**Which of the crystals that contain indium has the band gap we need**

I went looking among 8 crystals that contain indium for one with a band gap of 2.22 eV (tolerance 0.09 eV), running the unnamed code with r2SCAN on one candidate after another. The crystal structures I started from were relaxed with PBEsol.

For guidance I used the known mean atomic mass of each candidate, given in this table.

```
candidate             mean atomic mass (u)
Sc3In2N5 (C2/m)                      43.45
AlGaIn2As4 (Cm)                      78.25
In2NiS4 (spinel)                     59.51
AlGaIn2Sb2As2 (Fmm2)                 89.96
In2NiAg (Heusler)                    99.05
Al2In4Sb3P3 (Cm)                     80.95
Zn2In3Cd3 (P1)                      101.56
ScZnInO4 (R3m)                       41.31
```

From what we already know about crystals that contain indium, a smaller band gap usually comes with a higher mean atomic mass. That guided the next pick. The first candidate was Zn2In3Cd3. Its band gap is 0.00 eV. That was too low. I tried Sc3In2N5 next, with a mean atomic mass of 43.45 u, which is lower, and found 1.83 eV. As the last result was too low, the search moved to a lower mean atomic mass and took ScZnInO4 (41.31 u), giving 2.35 eV. The search has come up empty. From what I have computed so far, and from the rule that steered the search, the mean atomic mass of the crystal we are after ought to lie between 41.31 u and 43.45 u. None of the untried candidates has a value there. For ScZnInO4 I found 2.35 eV, which is the closest result.